At which biaxial strain in the (001) plane does Mg4ZnCdO6 (Pm) have a density of 5.03 g/cm³, to within 0.01 g/cm³? Calculations with PBEsol in the unnamed code are used to answer this. The available settings are -1, -0.5, 0, +0.5 and +1 %, and runs at settings in between are not possible.

A first run at 0 % comes out at 5.11 g/cm³. At present the value is too high. Physics tells us that stretching a crystal usually lowers its density, so +1 % comes next. Its result is 5.03 g/cm³. With this result inside the tolerance, no further runs are needed.